To find the thickness of a hydrogen-capped film with (10-10) faces that brings the minimum direct gap of C (P6_3/mmc) to 2.580 eV (within 0.030 eV), I ran a series of PBE calculations with Quantum ESPRESSO 7.5. You can't pick an arbitrary value here. Runs are possible only at 4.4, 8.7, 13.1 and 17.4 Å.

The run at 8.7 Å is the starting point, and it yields 2.175 eV.

Too low, but a single run doesn't show the trend. A second run at 13.1 Å gives 1.979 eV.

Since the value got further from the target, the next run goes the opposite way, to 4.4 Å. It gives 2.568 eV.

So 4.4 Å does it, with 2.568 eV. That took three runs in total.

Below is a summary of every calculation mentioned above, listed in the order it was done.

```
thickness (Å)  minimum direct gap (eV)
8.7                              2.175
13.1                             1.979
4.4                              2.568
```